The task is to find, among 13 crystals that contain calcium, one whose density is 6.3 g/cm³ within 0.2 g/cm³. Candidates are calculated one by one with PBE, using the unnamed plane-wave code.

The table below lists the mean atomic mass of each candidate, which is already known.

```
candidate                   mean atomic mass (u)
CaSnF6 (R-3)                                  34
CaB6 (P4/mmm)                                 15
CaSi2N3 (P6/mmm)                              23
CaMgSc3 (cubic perovskite)                    40
CaSe (NiAs type)                              60
Ca3As2 (P6/mmm)                               54
CaTa2 (P6/mmm)                               134
CaZr (WC type)                                66
Ca2Se (antifluorite)                          53
CaH3 (P4/mbm)                                 11
CaNb3 (Cu3Au type)                            80
CaHfH6 (Fm-3m)                                28
Ca2C (antifluorite)                           31
```

In the search that follows, one guide is the trend seen earlier for crystals that contain calcium: where the mean atomic mass is higher, the density is mostly higher as well. For Ca2Se, the first candidate, the calculation gives 3.0 g/cm³. Below the target as it is, this result calls for a crystal with a higher mean atomic mass. The choice falls on CaNb3, with 80 u, which gives 6.4 g/cm³. With this result inside the tolerance, the search among the crystals stops here.